In this exercise, the mean nearest-neighbour distance of 12 crystals of three elements is calculated one at a time with r2SCAN in the unnamed plane-wave code until one comes within 0.04 Å of 2.06 Å. Known in advance is the mean atomic mass of each candidate, as listed here:

```
candidate  structure  mean atomic mass (u)
NbPdSi         P-62m                 75.80
Sn3PbSe4       Pm-3m                109.90
NaGaTe2       I4/mcm                 86.98
DyAgO2      I4_1/amd                 75.59
BaSb2O6        P-31m                 52.98
ZrV2C3        I4/mmm                 38.19
Cd4SO3         Pm-3m                 66.21
Lu2SeS        P4/mmm                115.24
HfMoO5        Pmc2_1                 50.63
ZnGaN2         P-4m2                 40.78
HfPdTe4        P-3m1                132.55
AlAuSe2        I-42d                 95.47
```

In earlier results for crystals of three elements, crystals with a higher mean atomic mass mostly show a larger mean nearest-neighbour distance. That is the rule used here to select candidates. As a first candidate, NaGaTe2 gives 2.84 Å. Too high. A lower mean atomic mass is needed, so ZrV2C3 (38.19 u) is next, giving 2.05 Å. Here the search ends, since this is the crystal we wanted.